Finding the biaxial strain in the (010) plane that gives BN (Fmm2) its target mean nearest-neighbour distance

For BN (Fmm2), we are looking for the biaxial strain in the (010) plane that gives a mean nearest-neighbour distance of 1.4332 Å within 0.0020 Å. Each run is a rev-vdW-DF2 calculation in VASP 6.6.1. The available settings are -1.5, -0.75, 0, +0.75 and +1.5 %, and nothing in between can be run.

First up is the run at 0 %, which gives 1.4491 Å.

So far the result is too high. Since stretching a crystal usually moves its atoms apart, we moved to -0.75 % next, and that gave 1.4383 Å.

Right direction, not far enough yet. Going on to -1.5 %, we get 1.4274 Å.

Between the neighbouring settings -1.5 % and -0.75 % lies the target of 1.4332 Å, and neither result lands within the tolerance. The nearest is -0.75 % at 1.4383 Å. For reference, a straight line through both results hits 1.4332 Å at about -1.10 %.

The runs above are summed up in the table that follows, in the order we ran them.

```
strain (%)  mean nearest-neighbour distance (Å)
0                                        1.4491
-0.75                                    1.4383
-1.5                                     1.4274
```